Finding the biaxial strain in the (0001) plane that gives TiAl3C3 (P6_3/mmc) a target strain normal to the plane

The aim is to find the biaxial strain in the (0001) plane at which TiAl3C3 (P6_3/mmc) has a strain normal to the plane of 1.1 % (tolerance 0.1 %). Calculations were run with PBE in VASP. The available settings are limited to -2, -1, +1 and +2 %.

The first run, at +2 %, gives −1.1 %. The value so far is too low. Since a crystal that is stretched in a plane usually gets thinner across it, the next run used −1 %, which gave 0.6 %. A straight line through the last two runs reaches the target at about −1.9 %. The nearest available setting is −2 %, which gives 1.1 %. As this is close enough to the target of 1.1 %, no further runs were needed.